The task is to find, among 11 crystals of space group P4/mmm, one with a formation energy of -1.11 eV/atom, give or take 0.10 eV/atom. Each candidate is calculated in turn with r2SCAN in VASP 6.6.1. The following table shows the mean nearest-neighbour distance of each candidate. These values come from earlier calculations.

```
candidate  mean nearest-neighbour distance (Å)
SrZrAl2O6                                1.979
YTi2S4I                                  2.474
Ba2ZrTaO6                                2.229
K2PtCl4                                  2.577
TaClO2                                   2.069
La2CuAu                                  3.195
Cd2SO                                    2.525
MgZnCu6                                  2.566
MgZnAg6                                  2.856
MgZnAu6                                  2.866
Mg2ZnCdS4                                2.625
```

For crystals of space group P4/mmm, the mean nearest-neighbour distance and the formation energy tend to rise together. Earlier results show that a larger mean nearest-neighbour distance mostly means a higher formation energy. The search follows that hint.

We start with SrZrAl2O6. The calculation gives -3.28 eV/atom. This is below the target. A candidate with a larger mean nearest-neighbour distance should help, and Mg2ZnCdS4 has one, at 2.625 Å. Its result is -1.15 eV/atom. The result falls within the tolerance. This is the crystal the search set out to find.